The aim was to identify, among 10 crystals of space group P-3m1, a crystal whose maximum zone-centre phonon frequency without LO shift equals 157.2 cm⁻¹ to within 20.0 cm⁻¹. Calculations at the PBE level were run with the unnamed plane-wave code for one candidate at a time.

Known values of the mean atomic mass for the candidates are listed as follows.

| candidate | mean atomic mass (u) |
|---|---|
| YSc2N3 | 37 |
| BaSr2MgGe2O8 | 44 |
| BaSr2MgSi2O8 | 37 |
| BaSr2MgSn2O8 | 50 |
| Ba3ZrSn2O9 | 59 |
| Cs3Sb2Br9 | 97 |
| Zr2GeO6 | 39 |
| Ag3Br2Cl | 86 |
| In3Ni2 | 92 |
| Zr2HfO6 | 51 |

Among crystals of space group P-3m1, a higher mean atomic mass has mostly been found together with a lower maximum zone-centre phonon frequency without LO shift in earlier results. The choice of the next candidate is guided by this. The search was started with Zr2HfO6. Its maximum zone-centre phonon frequency without LO shift was found to be 595.1 cm⁻¹. Since the last result was too high, a candidate with a higher mean atomic mass was taken. For Ag3Br2Cl (86 u), 152.6 cm⁻¹ was obtained. This crystal is therefore the one that was sought, and the search is ended.